Sought: the share of Ge replaced by Si at which Ge3C (P-4m2) has a mean nearest-neighbour distance of 2.125 Å, within 0.003 Å. Calculations with LDA in CP2K. Of all settings, only 0, 33.3, 66.7, 83.3 and 100 % can be used for runs.

At 66.7 % the value is 2.046 Å. The result is too low, but a single run does not give the direction. At 33.3 %: 2.117 Å.

Correct direction but too small a step. Run at 0 % gives 2.131 Å. Between 0 % and 33.3 % the result passes 2.125 Å, but neither setting is close enough. Best available: 0 %, 2.131 Å. Estimated crossing by linear interpolation: about 14 %.